## Al2GaSbAs2 (I-4m2): finding the pressure that gives a chosen minimum direct gap

Goal: find the pressure at which Al2GaSbAs2 (I-4m2) has a minimum direct gap of 1.25 eV (±0.02 eV). All runs used PBE in Quantum ESPRESSO. Runs are only available at 0, 2, 4 and 6 GPa.

I started at 0 GPa and got 0.76 eV. Since the starting run used an extreme setting and fell short, everything left lies on one side of it. 2 GPa is next and gives 0.95 eV. The last two runs, joined by a straight line, put the target near 5.2 GPa. The closest available, 6 GPa, gives 1.24 eV. Close enough to 1.25 eV, so that ends the search after three runs.